This section searches 16 crystals of three elements for a crystal with a mean nearest-neighbour distance of 1.8439 Å, allowing a deviation of 0.0400 Å. Calculations with MACE-MPA-0 in MACE 0.3.16 are carried out for one candidate after another. The following table gives the known mean atomic mass of every candidate.

```
candidate  structure  mean atomic mass (u)
TiVGe         I4/mmm                 57.15
NbReSi         P-62m                102.40
CoCuSi4         R-3m                 39.14
InCuAg          P3m1                 95.41
HfNbO4          Cmmm                 55.90
Ga3As2P           Cm                 65.00
Ti3GeO8         Imm2                 28.69
Ti2FeMo         P2/m                 61.88
GePN3           Amm2                 29.12
AgInTe2      P-42_1m                119.47
Si2GeN4          R3m                 26.40
In2BP3          P3m1                 55.56
TlBiS2          R-3m                119.37
Al3PtIr         P3m1                 93.65
Li6BiAs       P4/mmm                 40.69
Zr3TiO8         Amm2                 37.46
```

Earlier results for crystals of three elements show that those with a higher mean atomic mass mostly have a larger mean nearest-neighbour distance. This guides the choice of candidates. For the first candidate, HfNbO4, the calculated mean nearest-neighbour distance is 2.0862 Å. Because the last result is too high, the search moves to a crystal with a lower mean atomic mass, namely Zr3TiO8 (37.46 u). The result is 2.0138 Å. The result lies above the target, so the search turns to Si2GeN4, whose mean atomic mass of 26.40 u is lower. Its calculated value is 1.8540 Å. This crystal meets the target of 1.8439 Å within the tolerance, and the search ends after three runs.